This memo records a search for the biaxial strain in the (001) plane at which Cu2ZnSnSe4 (I-42m) reaches a density of 5.41 g/cm³, give or take 0.01 g/cm³. All runs use PBE in VASP. The settings open to me are -1.2, 0, +1.2 and +2.4 %. Nothing in between can be run.

A first calculation at 0 % yields 5.43 g/cm³. The value so far is too high. Since stretching a crystal usually lowers its density, I moved to +1.2 %, which gave 5.38 g/cm³. I found no setting that works. 0 % and +1.2 % are adjacent settings whose results bracket 5.41 g/cm³, yet both miss it by more than the tolerance. The nearer one is 0 %, at 5.43 g/cm³. Linear interpolation puts the target at roughly +0.5 %.